Which of 11 crystals of space group Cmmm that contain fluorine has a band gap of 6.968 eV, within 0.200 eV? We calculate the band gap for one candidate at a time, with PBEsol in Quantum ESPRESSO. Earlier calculations supply one number per candidate: its formation energy. The table gives these numbers.

| candidate | formation energy (eV/atom) |
|---|---|
| Li2MnF6 | -2.59 |
| MgCdF4 | -2.81 |
| MnZnCl2F2 | -1.63 |
| Pb2OF2 | -1.70 |
| FeCuF4 | -1.77 |
| CaHgF4 | -2.63 |
| RbKAl2F8 | -3.36 |
| BeCdF4 | -2.48 |
| MnFeF4 | -2.06 |
| MnCrN2F2 | -0.97 |
| CaCdF4 | -3.02 |

The choice follows a trend seen in earlier results for crystals of space group Cmmm that contain fluorine. In these crystals, the band gap mostly falls as the formation energy rises. A higher formation energy usually means a smaller band gap.

For CaCdF4, the first candidate, the band gap is 4.404 eV. That falls short. Next is RbKAl2F8, whose formation energy is lower at -3.36 eV/atom. The calculation yields 6.975 eV. The result is within the tolerance of the target value. This crystal is the answer.